To find the share of Pb replaced by Sr at which the band gap of SnPbO2 (single layer) comes to 1.3 eV, give or take 0.1 eV, I did a series of r2SCAN runs in VASP. Before these calculations, the structures had been relaxed with PBE. Runs are possible at 0, 33.3, 66.7 and 100 % and at no other settings.

Starting at 0 %, I get 2.8 eV.

Since the starting setting was already an extreme one and the result was too high, I could only move in one direction. The next run, with 66.7 %, gives 1.3 eV.

That is close enough to 1.3 eV, so I ended the search here.